Suppose we need the mean nearest-neighbour distance of SrAg4SbAs (R3m) to be 2.7844 Å, within 0.0004 Å. We find the strain along [0001] under uniaxial stress that achieves this by calculating with PBEsol in VASP at one setting after another. Only a fixed set of settings is available for the runs, namely -2.4, -1.6, -0.8 and 0 %.

At -0.8 %, the starting point, the calculation yields 2.7817 Å. The result so far is too low. Since stretching a crystal usually moves its atoms apart, the next setting should lie on the side that corrects this, so we ran 0 %, which gave 2.7846 Å. This result meets the target within the tolerance, so we stopped the search at this point. For exactly 2.7844 Å, interpolation between the runs points to roughly -0.055 %.